At which pressure does the mean nearest-neighbour distance of GaAs (Pa-3) reach 2.435 Å, within 0.001 Å? Calculations with GFN1-xTB in tblite answer this. We can run the calculation at 0, 1.5, 3 and 6 GPa only.

Start at 0 GPa. The result is 2.443 Å.

So far the value is too high. Since pressure usually brings the atoms closer together, we move to 1.5 GPa. The result is 2.436 Å. This is within the tolerance of the target value. We stop here after two runs.